Which of the crystals of space group Cm has the effective hole mass we want

We're looking among 10 crystals of space group Cm for one with an effective hole mass of 0.404 mₑ, to within 0.100 mₑ. We work through them one by one, using PBE in the unnamed code.

Here is the band gap of each candidate, from earlier calculations:

| candidate | band gap (eV) |
|---|---|
| Mg2Al3InO8 | 2.897 |
| YSc2Ga3N6 | 0.967 |
| Ca2Be4AsP3 | 0.659 |
| Zn3CdSeS3 | 1.446 |
| SiGe2Sn3N8 | 0.440 |
| Na4SiGeO6 | 3.282 |
| Al6Sb3As2P | 0.383 |
| AlGaIn2S6 | 1.146 |
| Sc2Sn2Te5 | 0.531 |
| ZnHgS2 | 0.476 |

For crystals of space group Cm, a larger band gap has mostly gone with a larger effective hole mass in earlier results, so that's a useful guide here.

We begin with ZnHgS2 and get an effective hole mass of 0.207 mₑ.

This is too low. A crystal with a larger band gap is next. This is Ca2Be4AsP3, with a band gap of 0.659 eV. It gives 0.257 mₑ.

Fitting a straight line through the last two results, we'd want a band gap of roughly 1.197 eV. AlGaIn2S6 comes closest among the rest at 1.146 eV. It gives 1.218 mₑ.

The value being too high, the search turns to YSc2Ga3N6, which has a smaller band gap (0.967 eV). Its calculated value is 0.470 mₑ.

This crystal fits, and the search ends after four runs.